We want a crystal with a shear modulus of 64.26 GPa, to within 5.00 GPa, from a list of 13 crystals of four elements. The calculations, with PET-OMat-S in UPET, go one candidate at a time. Earlier calculations already provide the mean nearest-neighbour distance of each candidate, as listed below.

\begin{tabular}{lrr}
\hline
candidate & structure & mean nearest-neighbour distance (Å) \\
\hline
Ta4WMo3N8 & C2/m & 2.205 \\
Al2Ga2PN3 & Cm & 1.996 \\
HfNb2CN2 & Immm & 2.211 \\
Mn2CoRhGe2 & P-6m2 & 2.461 \\
Fe3Co2Ni6Pd & Pm & 2.475 \\
Al2GaIn3N6 & Cm & 1.977 \\
NbMoCN & P3m1 & 2.206 \\
Al7Co2Cu3Ru2 & P4mm & 2.534 \\
Fe2CoCu3Pt2 & Pmm2 & 2.519 \\
Ni2Pd4SiGe2 & Pm & 2.414 \\
TiTaWC3 & I4mm & 2.143 \\
FeCo3Ni3Pd5 & P31m & 2.577 \\
Fe2CoNiB2 & Pma2 & 2.132 \\
\hline
\end{tabular}

Among crystals of four elements, a larger mean nearest-neighbour distance has mostly gone together with a lower shear modulus in earlier results, and the search makes use of this. First in line is Al7Co2Cu3Ru2, with a result of 70.86 GPa. The result is above the target. Turning to a crystal with a larger mean nearest-neighbour distance, we pick FeCo3Ni3Pd5 (2.577 Å) and get 66.20 GPa. That result lies within the tolerance, which makes this crystal the one being sought. The search ends after two runs.